Minimum direct gap as a selection criterion for crystals that contain tungsten

Among 10 crystals that contain tungsten, the one with a minimum direct gap of 1.7 eV, within 0.1 eV, is sought. The minimum direct gap is calculated with PBE in ABINIT 10.8.3 for one candidate at a time. The mean atomic mass of each candidate is already known and is listed in the following table.

| candidate | mean atomic mass (u) |
|---|---|
| WO3 (P4/nmm) | 58.0 |
| HfWO5 (Pm) | 63.2 |
| Li2ZrWO6 (R3) | 38.5 |
| Li2WSnO6 (R3) | 41.2 |
| WO3 (P1) | 58.0 |
| ZnCdW2O8 (P2) | 56.1 |
| WO3 (P4/ncc) | 58.0 |
| WO3 (ReO3 type) | 58.0 |
| Li2TiWO6 (R3) | 34.2 |
| WN2 (P6_3/mmc) | 70.6 |

Candidates are selected using a trend found in earlier results for crystals that contain tungsten: those with a higher mean atomic mass mostly have a smaller minimum direct gap. As the first candidate, Li2WSnO6 is calculated, and its minimum direct gap comes out as 2.9 eV. A higher mean atomic mass is sought in the next candidate because the last result lies above the target. This leads to ZnCdW2O8, with 56.1 u, which gives 3.0 eV. The result for ZnCdW2O8 moved away from the target, contrary to the rule of thumb, which shows that the mean atomic mass is not the only factor. The search is continued. A higher mean atomic mass is sought in the next candidate because the last result lies above the target. This leads to WN2, with 70.6 u, which gives 1.7 eV. This crystal is therefore accepted as the one looked for, and the search is concluded.